The search covers 10 crystals that contain copper, with a formation energy of -2.15 eV/atom, within 0.04 eV/atom, as the aim. One candidate at a time is calculated with r2SCAN in VASP. The mean nearest-neighbour distance of each candidate, known from earlier calculations, is listed below.

```
candidate        structure  mean nearest-neighbour distance (Å)
CuO            zinc blende                               1.9352
CuInS2               P-4m2                               2.3570
TiAlCoCu              Pmm2                               2.4063
Al3GaCu4O8            C2/m                               1.8778
InCu2Pd2SnBi2         P3m1                               2.6890
Sc4Zn2CuIr            R-3m                               2.8196
CdCu2SnTe4            Ama2                               2.6472
Al2Ni2Cu3Ag           Pmm2                               2.5321
AlCuAgPd             F-43m                               2.6479
Zn2CuO3               P3m1                               1.9520
```

The choice is guided by earlier results for crystals that contain copper, in which the formation energy is mostly higher where the mean nearest-neighbour distance is larger. For AlCuAgPd, the first candidate, the formation energy comes out as -0.32 eV/atom. Since the result is too high, Al3GaCu4O8 is taken next, with its smaller mean nearest-neighbour distance of 1.8778 Å. It gives -2.13 eV/atom. The crystal sought is thus found, its value meeting the target of -2.15 eV/atom within the tolerance.